### Finding the strain along the line at right angles to a shortest lattice vector under uniaxial stress at which GeSe (single layer) has the desired mean nearest-neighbour distance

At what strain along the line at right angles to a shortest lattice vector under uniaxial stress does the mean nearest-neighbour distance of GeSe (single layer) reach 2.5649 Å, within 0.0002 Å? This is determined by calculations with PBE in Quantum ESPRESSO. Runs may be made at -1.6, -0.8, 0, +0.8 and +1.6 %. No other settings are possible.

The initial run at 0 % gives a value of 2.5636 Å.

The value obtained is too low. Physically, stretching a crystal usually moves its atoms apart. The search accordingly proceeds to +0.8 %, with a result of 2.5642 Å.

A linear estimate through the two latest runs gives about +1.73 %. The run at the nearest setting, +1.6 %, yields 2.5648 Å.

This is within the tolerance, and the search ends here.